# AlGa5N6 (R3): adjusting strain along [0001] under uniaxial stress to reach a wanted band gap

At what strain along [0001] under uniaxial stress does the band gap of AlGa5N6 (R3) come to 3.383 eV, within 0.006 eV? Calculations with HSE06@PBE in GPAW 26.7.0 will settle this. Before these calculations, the structures had been relaxed with a different method, PBE. The calculations are limited to a fixed set of settings, namely -1.6, -0.8, 0, +0.8 and +1.6 %, and no values in between are available.

The first run, at 0 %, gives 3.333 eV. We are too low, but one run does not show which direction raises the value. A second run at −1.6 % gives 3.381 eV. This result is within the tolerance, so the search is finished.